This search looked among 9 crystals of space group Cc for one with a shear modulus of 21.7 GPa, within 2.0 GPa. Candidates were calculated one after another using SevenNet-l3i5 in SevenNet 0.13.0. Earlier calculations had already given the volume per atom for every candidate, as shown in the following table.

| candidate | volume per atom (Å³) |
|---|---|
| NbAsO5 | 12.626 |
| HfSiN2O | 15.335 |
| Al2GaInSb2As2 | 28.233 |
| GaCuSeS | 20.794 |
| TiSiN2O | 14.419 |
| BiSbTe3 | 35.597 |
| NbSbO5 | 12.349 |
| NbBiO5 | 13.542 |
| CoNi2Ru | 11.547 |

In earlier results for crystals of space group Cc, those with a larger volume per atom mostly had a lower shear modulus, and this trend guided the search.

The search began with BiSbTe3, whose shear modulus came out as 5.2 GPa. This was too low, so a crystal with a smaller volume per atom came next: Al2GaInSb2As2, with a volume per atom of 28.233 Å³. It gave 21.8 GPa. With this, the crystal matching 21.7 GPa had been found, after two runs.